### Which of the films with (111) faces has the wanted ionisation energy

The question is which of 12 films with (111) faces has an ionisation energy of 3.33 eV to within 0.20 eV. The ionisation energy is obtained candidate by candidate from r2SCAN calculations in GPAW.

From earlier calculations, the mean nearest-neighbour distance of each candidate is already known, and the values are listed below.

```
candidate      crystal structure                   film  mean nearest-neighbour distance (Å)
Cs2TeCl6(111)              Fm-3m                 18.1 Å                                2.801
Mg2Si(111)          antifluorite                 11.0 Å                                2.709
CaF2(111)                      –  9 Å, F at the surface                                2.359
Rb2S(111)           antifluorite                 13.6 Å                                3.361
K2Te(111)           antifluorite                 19.0 Å                                3.523
Rb2SnCl6(111)              Fm-3m                  5.8 Å                                2.663
Na2S(111)           antifluorite                  7.5 Å                                2.803
Ba2Si(111)          antifluorite                  4.6 Å                                3.507
Mg2Ge(111)          antifluorite                  3.7 Å                                2.715
K2S(111)            antifluorite                  8.5 Å                                3.195
CaCl2(111)              fluorite                  3.8 Å                                2.943
CdF2(111)               fluorite                  6.2 Å                                2.330
```

Since earlier results for films with (111) faces show that a larger mean nearest-neighbour distance mostly comes with a lower ionisation energy, we choose the next candidate with this in mind.

We start with CaCl2(111) and obtain an ionisation energy of 7.72 eV.

The value is too high. A larger mean nearest-neighbour distance should help, so we take Ba2Si(111), whose mean nearest-neighbour distance is 3.507 Å, and obtain 2.11 eV.

Drawing a straight line through the last two results, we expect the target near a mean nearest-neighbour distance of 3.384 Å. The closest remaining candidate is Rb2S(111) (3.361 Å), which yields 2.99 eV.

A linear estimate based on the last two results gives a mean nearest-neighbour distance of about 3.305 Å, and K2S(111), with 3.195 Å, is closest among the remaining candidates. Its result is 3.32 eV.

We have therefore found the crystal in question and can stop here.